# The mean nearest-neighbour distance of Co3Ni3Pt (R3m) as a function of strain along [0001] under uniaxial stress

At which strain along [0001] under uniaxial stress does the mean nearest-neighbour distance of Co3Ni3Pt (R3m) come to 2.4635 Å, within 0.0020 Å? I answered this with PBEsol calculations in VASP. Runs can be done at -2, -1, 0, +1 and +2 % and at no other setting.

I began with a run at 0 % and got 2.4532 Å. At this point the result was too low. It is known that stretching a crystal usually moves its atoms apart, and that told me which side to search on. The next setting was +2 %, with a result of 2.4752 Å. Drawing a straight line through the last two results, I expected the target near +0.9 %. The closest setting I could use was +1 %, which gave 2.4642 Å. Since this lies within the tolerance, no further runs were needed. The search took three runs in total.